Find the strain along [11-20] under uniaxial stress for which the density of YScIn2N4 (R-3m) is 7.056 g/cm³, to within 0.007 g/cm³. The density comes from PBEsol calculations in the unnamed plane-wave code. The available settings are -4.5, -3, -1.5 and 0 %. There are no runs at any other setting.

First run, at -3 %: 7.005 g/cm³. The value so far is too low. Since stretching a crystal usually lowers its density, the next setting to try is -4.5 %, on the side that this points to. It gives 7.055 g/cm³. This lies within the tolerance of the target, and the search is done.